## Biaxial strain in the (0001) plane and the in-plane stress of PbSbAsO6 (P-31c)

For PbSbAsO6 (P-31c), which biaxial strain in the (0001) plane gives an in-plane stress of 4.448 GPa, within 0.600 GPa? Each run is a MACE-MPA-0 calculation in MACE 0.3.16. Runs can be made only at -2.4, -1.2, +1.2 and +2.4 %. Settings in between cannot be run.

The search begins at −1.2 %, with a result of −3.430 GPa. Because more stretching needs more tensile stress and the current value is too low, the next setting to try is +1.2 %. This yields 3.298 GPa. Go further in the same direction. At +2.4 %, the result is 6.459 GPa. The search ends without a match. The target 4.448 GPa falls between the results for +1.2 % and +2.4 %, two neighbouring settings. Neither lies within the tolerance. +1.2 % comes closest, at 3.298 GPa. Linear interpolation puts the target near +1.6 %.